# Adjusting biaxial strain in the (0001) plane to reach a set volume per atom for Al2SeS (R3m)

Search over the biaxial strain in the (0001) plane for Al2SeS (R3m), target volume per atom 22.33 Å³, tolerance 0.06 Å³. Method PBE+D4, program CP2K. Available settings for the runs: -1.2, 0, +1.2 and +2.4 %. No other values can be run.

Starting at 0 %, the result is 22.71 Å³.

With the value too high, -1.2 % is taken next, since stretching a crystal usually gives it more volume. Obtained: 22.32 Å³. The target was 22.33 Å³, and this result is within tolerance. Done.